We wanted to find the strain along [100] under uniaxial stress at which Mg2SiO4 (Pnma) had a uniaxial stress of −1.7 GPa, give or take 0.3 GPa. For that we ran r2SCAN in VASP. Only the settings -1.6, -0.8, +0.8 and +1.6 % are admissible for the calculations.

Our first try was at −1.6 %, which came out at −3.0 GPa. Since more stretching needs more tensile stress, and our value was too low, we went to −0.8 % next. It came out at −1.5 GPa.

So we had hit the target within the tolerance and stopped. Between the runs, an interpolation put exactly −1.7 GPa at roughly −0.907 %.